HfSiC2 (R3m): finding the right biaxial strain in the (0001) plane for a target volume per atom

Task: tune the biaxial strain in the (0001) plane until HfSiC2 (R3m) has a volume per atom of 12.83 Å³, within 0.01 Å³. All runs are LDA in VASP. The available settings are limited to -0.5, 0, +0.5 and +1 %, and the answer must be sought among these.

Starting point 0 %, result 12.74 Å³.

+0.5 % is the next setting to try, since the current value is too low and stretching a crystal usually gives it more volume. It comes out at 12.83 Å³. This falls within the tolerance of the target, and the search ends after two runs.